**Selection from crystals of space group P4mm by effective hole mass**

The aim is to find, among 10 crystals of space group P4mm, one with an effective hole mass of 0.57 mₑ, within 0.01 mₑ. Candidates are calculated one by one with mBJ in VASP. The crystal structures had been relaxed beforehand with PBEsol.

Earlier calculations give the minimum direct gap of each candidate:

\begin{tabular}{lr}
\hline
candidate & minimum direct gap (eV) \\
\hline
NaTi2BiO6 & 3.5 \\
K2Ag2TeSe & 2.0 \\
TiPbTeO2 & 0.9 \\
Na2Zn2SeC & 1.8 \\
Mg2ZnCdS4 & 2.8 \\
HfTiPb2O6 & 3.6 \\
TiPbSeO2 & 1.4 \\
NaLiBi2Se4 & 0.5 \\
Mg2ZnCdSe4 & 1.7 \\
TiGeO3 & 3.1 \\
\hline
\end{tabular}

Trend from earlier results, limited to crystals of space group P4mm: larger minimum direct gap, mostly larger effective hole mass. Candidates are picked accordingly.

The search starts with K2Ag2TeSe, which gives 0.69 mₑ. Too high. The next choice is TiPbSeO2, whose minimum direct gap is smaller at 1.4 eV. It yields 0.57 mₑ. The target value 0.57 mₑ is met by this crystal, and the search stops.